Task: among 14 crystals of space group Pm-3m that contain oxygen, find one with a lattice parameter a of 4.86 Å ± 0.05 Å. Each candidate is calculated separately with SevenNet-0 in SevenNet.

Already available for every candidate is its mean atomic mass:

| candidate | mean atomic mass (u) |
|---|---|
| Sr3MgO4 | 44 |
| Ca3GeO | 42 |
| Mg3CdO4 | 31 |
| Ca3SnO | 51 |
| Ca3PbO | 69 |
| Ba3InO | 109 |
| BaSr3O4 | 58 |
| Zn3SnO | 66 |
| Na3IO | 42 |
| Na3AuO | 56 |
| Li3BrO | 23 |
| Sr3CdO4 | 55 |
| Li3OF | 11 |
| Mg3SnO4 | 32 |

Among crystals of space group Pm-3m that contain oxygen, a higher mean atomic mass has mostly gone with a larger lattice parameter a in earlier results, and the search uses this. The first candidate is Ca3GeO, with a lattice parameter a of 4.74 Å. Below the target. Next is Ca3SnO, whose mean atomic mass is higher at 51 u, with a result of 4.84 Å. That is the crystal sought. Search complete after two runs.